### Progress on finding the shear strain between [001] and [010] that gives AlGa5P6 (Cm) the wanted band gap

For AlGa5P6 (Cm) we set out to find the shear strain between [001] and [010] at which its band gap reaches 2.228 eV, within 0.008 eV, by calculation with HSE06@PBE in GPAW 26.7.0. Before these calculations, the crystal structures had been relaxed with PBE. Our runs are restricted to 0, +0.75, +1.5 and +2.25 %, which means any answer must come from among these points.

Our starting point was 0 %, where the calculation gave 2.328 eV. After the first run, made at an extreme of the range, came out too high, the direction of the search was fixed, and the following run at +0.75 % produced 2.286 eV.

Following a straight line through the previous two results, we expected to meet the target at about +1.79 %. The closest available setting, +1.5 %, gave 2.229 eV. That is close enough to the target of 2.228 eV, and no further runs were needed.